## Thickness of a film with (110) faces as a handle on the minimum direct gap of SrCaSbI (P4/mmm)

In this exercise, the thickness of a film with (110) faces is varied until the minimum direct gap of SrCaSbI (P4/mmm) lies within 0.03 eV of 0.58 eV. The minimum direct gap is calculated with r2SCAN+D3(BJ) in the unnamed plane-wave code. The settings that can be run are 6.6, 9.9, 13.2 and 16.5 Å, and nothing in between.

The first run, at 9.9 Å, gives 0.82 eV. With the result above the target and only one run done, the direction is unclear. A run at 13.2 Å gives 0.71 eV. Further along the same way, at 16.5 Å, the result is 0.59 eV. With this, the result is within the tolerance and we stop after three runs.